In this section I look among 15 crystals that contain oxygen for one whose band gap is 6.564 eV, to within 0.100 eV. Each candidate was calculated in turn with r2SCAN+rVV10, using VASP 6.6.1. The atomic positions and cell shapes are those obtained by an earlier relaxation with HSE06.

To guide the search, I use the mean atomic mass, which is known for all candidates and given below.

```
candidate             structure  mean atomic mass (u)
LuAlO3         cubic perovskite                 49.99
LaInAu2O4                  C2/m                 88.96
LuBiO4                   I4_1/a                 74.66
TaVBi2O8                   P2/c                 64.82
Li2O                       Pnma                  9.96
Ag2HgSiTe2SeO                Cm                 99.32
NaFeBi2O6                    R3                 59.28
Ta2O5                      Cmmm                 63.13
ScTaPb2O6                 Fm-3m                 73.63
Sr3NiO4                   Pm-3m                 48.19
LaGaAu2O4                  C2/m                 83.32
ZrO2                     rutile                 41.07
ZrSnO4                   I4_1md                 45.66
Zr3SnO8                    Immm                 43.36
AlBiO3                      R3c                 56.79
```

Earlier results for crystals that contain oxygen show that those with a higher mean atomic mass mostly have a smaller band gap. I use this to guide the choice of the next candidate.

I began with LaGaAu2O4, for which the band gap comes out as 1.325 eV. The result is below the target. Moving to a lower mean atomic mass, I took Li2O, at 9.96 u, which gives 6.551 eV. Li2O meets the target of 6.564 eV with 6.551 eV, after two runs.